Using PET-MAD-S 1.6 in UPET 0.3.1, I searched for the biaxial strain in the (001) plane at which BiCl3 (ReO3 type) has a density of 3.44 g/cm³, to within 0.01 g/cm³. The available runs cover -2, -1, 0, +1 and +2 % and nothing in between.

My first calculation is at +1 %. It gives 3.26 g/cm³. At this point the value was too low, and it is known that stretching a crystal usually lowers its density. Following that, I tried 0 %, which gave 3.32 g/cm³. From a straight line through the last two runs I expect the target near -2.0 %, so I go to -2 %, the closest available. The result is 3.45 g/cm³. That is within the tolerance, so I ended the search here after three runs.